### Which of the sheets that contain selenium reaches the wanted maximum atomic spin moment

Among 8 sheets that contain selenium, the one with a maximum atomic spin moment of 2.31 μB, within 0.10 μB, was sought by calculating one candidate after another with rVV10 in the unnamed plane-wave code. For each candidate, the density of states near the Fermi level is already known from previous calculations and is shown below.

```
candidate                      form  DOS within 0.2 eV of the Fermi level (states/eV per atom)
Fe2P2Se3S3             single layer                                                       0.62
Nb3ReSe8                   2 layers                                                       0.47
Mn2SbPSe6                  2 layers                                                       0.38
MnPSe3                     2 layers                                                       0.27
ZrHfV2Se8                  2 layers                                                       0.49
CrSe2       turned 180°, Se over Se                                                       0.78
VCr2Te4Se2                 2 layers                                                       0.54
VCrP2Se8               single layer                                                       0.39
```

The choice of candidates was guided by a trend seen earlier for sheets that contain selenium: where the density of states near the Fermi level is higher, the maximum atomic spin moment is mostly smaller.

VCr2Te4Se2 is taken first, and its maximum atomic spin moment comes to 2.51 μB. To bring the value down, the search moves to a higher density of states near the Fermi level and takes Fe2P2Se3S3 (0.62 states/eV per atom), which gives 3.25 μB. The result for Fe2P2Se3S3 moved away from the target, against the rule of thumb, so the density of states near the Fermi level is evidently not all that counts. The search goes on. Since the result lies above the target, the next candidate has a higher density of states near the Fermi level. It is CrSe2, at 0.78 states/eV per atom, and it gives 2.35 μB. The value is close enough to 2.31 μB to identify this crystal as the one sought, after three runs.